### Finding a target band gap among crystals that contain germanium

The task: find, among 12 crystals that contain germanium, a crystal whose band gap is 5.76 eV, within 0.20 eV. Each candidate gets its own HSE06@PBE calculation in GPAW 26.7.0. The calculations start from crystal structures that PBE has already relaxed. Below we list the mean atomic mass of the candidates, known beforehand.

| candidate | structure | mean atomic mass (u) |
|---|---|---|
| Si3GeO8 | Pmmm | 23.7 |
| SiGe3 | P-4m2 | 61.5 |
| SiGeSnN4 | P2_1/m | 39.4 |
| NaLiGe2 | C2/c | 43.8 |
| GaAuGeTe2Se2 | C2 | 107.5 |
| SiGeSn4N8 | Pm | 49.1 |
| HfZn2GeO6 | R3 | 47.8 |
| Si3Ge4Sn | I2_12_12_1 | 61.7 |
| Si5Ge6Sn | Cm | 57.9 |
| GeO2 | Cc | 34.9 |
| Hf2SiGeO8 | Cmmm | 48.8 |
| Mg4SiGeO8 | P3m1 | 23.3 |

The choice follows a trend seen in earlier results for crystals that contain germanium. Those with a higher mean atomic mass mostly have a smaller band gap. We start with Si5Ge6Sn, whose band gap comes out at 0.85 eV. Since the value lies below the target, we move to a lower mean atomic mass and take Mg4SiGeO8, at 23.3 u. It yields 5.61 eV. So this is the crystal we want. The search takes two runs in total.